### Si (Ia-3): lattice parameter a against share of Si replaced by Ge

Runs with PBE in GPAW are used to find the share of Si replaced by Ge at which Si (Ia-3) reaches a lattice parameter a of 7.055 Å. A deviation of up to 0.020 Å is accepted. Runs are possible only at 0, 25, 50, 75 and 100 %.

We start at 0 %. The result is 6.666 Å. The first run sat at the edge of the available settings. Its value came out too low. All remaining candidates lie on one side, and 50 % is next. It yields 6.854 Å. The value moved toward the target but did not reach it. A run further on, at 100 %, gives 7.063 Å. This falls within the tolerance of the target value, 7.055 Å. The search ends after three runs.